### Choosing from crystals that contain gallium on the basis of formation energy

This entry seeks a crystal with a formation energy of -0.793 eV/atom, within 0.030 eV/atom, among 13 crystals that contain gallium. Each candidate is calculated in turn with PBEsol, using VASP. For each candidate, the mean nearest-neighbour distance has already been calculated. The values are as follows.

```json
[
  {"candidate": "GaAlN2", "structure": "I4_1/amd", "mean nearest-neighbour distance (Å)": 2.0356},
  {"candidate": "AlGa2InAs4", "structure": "P3m1", "mean nearest-neighbour distance (Å)": 2.4793},
  {"candidate": "Sc2Ga2As3N", "structure": "I4/mmm", "mean nearest-neighbour distance (Å)": 2.3428},
  {"candidate": "Al5GaSb3As3", "structure": "Pm", "mean nearest-neighbour distance (Å)": 2.5295},
  {"candidate": "AlGaInSb3", "structure": "Cm", "mean nearest-neighbour distance (Å)": 2.6796},
  {"candidate": "Sc2Ga3BiN6", "structure": "P3m1", "mean nearest-neighbour distance (Å)": 2.1990},
  {"candidate": "GaBSbP", "structure": "Pmm2", "mean nearest-neighbour distance (Å)": 2.1458},
  {"candidate": "ScGaCu2O4", "structure": "P-31m", "mean nearest-neighbour distance (Å)": 1.8850},
  {"candidate": "Hf2Ga", "structure": "I4/mcm", "mean nearest-neighbour distance (Å)": 2.7565},
  {"candidate": "Al6GaAs7", "structure": "I-4m2", "mean nearest-neighbour distance (Å)": 2.4589},
  {"candidate": "GaCuSeO", "structure": "R3m", "mean nearest-neighbour distance (Å)": 2.1257},
  {"candidate": "GaFe3Co4", "structure": "P4/mmm", "mean nearest-neighbour distance (Å)": 2.4251},
  {"candidate": "AlGa2Ag3S6", "structure": "P31m", "mean nearest-neighbour distance (Å)": 2.4050}
]
```

Among crystals that contain gallium, a larger mean nearest-neighbour distance has mostly gone with a higher formation energy in earlier results, and the choice is guided by this. Al5GaSb3As3 is taken first. Its formation energy is -0.229 eV/atom. The value lies above the target, so Sc2Ga3BiN6, whose mean nearest-neighbour distance of 2.1990 Å is smaller, is calculated next, giving -0.577 eV/atom. From the last two results, a linear estimate suggests a mean nearest-neighbour distance of about 1.9939 Å. The remaining candidate nearest to this is GaAlN2 (2.0356 Å), giving -0.775 eV/atom. With the target of -0.793 eV/atom met within the tolerance, the search ends here, after three runs, with this crystal.